Using WC in GPAW, I calculated the change in volume per atom for one candidate at a time, to find which of 11 point defects in crystals that contain arsenic reaches 1.06 % within 0.20 %.

From earlier calculations, the distance to the site's neighbours of every candidate is already known. The values are as follows.

| candidate | crystal structure | defect | mean distance to neighbours (Å) |
|---|---|---|---|
| AlInAs2 | P-3m1 | 25% Sn | 3.0766 |
| Ga4As3P | Pm | 16.7% Ge | 2.4340 |
| Ga2CuAsS2 | I-4m2 | In-doped, cell of 30 atoms | 2.5342 |
| GaAs | zinc blende | Ge-doped, cell of 32 atoms | 2.5031 |
| Ga3AlAs4 | P-42m | Fe-doped, −1.2% biaxial strain in the (001) plane, cell of 32 atoms | 2.3643 |
| KHgAs | P6_3/mmc | 25% Sn | 2.7060 |
| ZrCuSiAs | P4/nmm | 25% Ga | 2.7229 |
| Al5GaAs3P3 | P3m1 | 8.33% S | 2.4399 |
| Ga3In3As5P | Pmm2 | Si-doped, cell of 24 atoms | 2.3751 |
| Al2SbAs | P3m1 | 16.7% Zn | 2.4855 |
| InAs | R-3m | 25% Sn, +0.8% biaxial strain in the (111) plane | 2.8388 |

In earlier results for point defects in crystals that contain arsenic, the distances to the site's neighbours and changes in volume per atom mostly rise together, a larger distance to the site's neighbours going with a larger change in volume per atom. I used this when choosing among the candidates.

Starting with Fe-doped Ga3AlAs4, I obtained a change in volume per atom of -0.32 %.

Since this falls short of the target, I turned to a crystal with a larger distance to the site's neighbours, namely Al2SbAs with 16.7% Zn (2.4855 Å), and obtained -0.89 %.

The result for Al2SbAs with 16.7% Zn moved away from the target, against the rule of thumb, so the distance to the site's neighbours is evidently not all that counts. I continued the search nonetheless. To bring the value up, the next crystal needed a larger distance to the site's neighbours. I took KHgAs with 25% Sn, with 2.7060 Å, and the result was 4.76 %.

A linear estimate from the last two results gives a distance to the site's neighbours of about 2.5616 Å. The closest remaining candidate is In-doped Ga2CuAsS2, with 2.5342 Å, which gave 1.44 %.

From a linear estimate through the last two results, a distance to the site's neighbours of about 2.5145 Å would be needed. The nearest candidate left was Ge-doped GaAs, at 2.5031 Å, giving 1.08 %.

This crystal is therefore the one sought, found after five runs.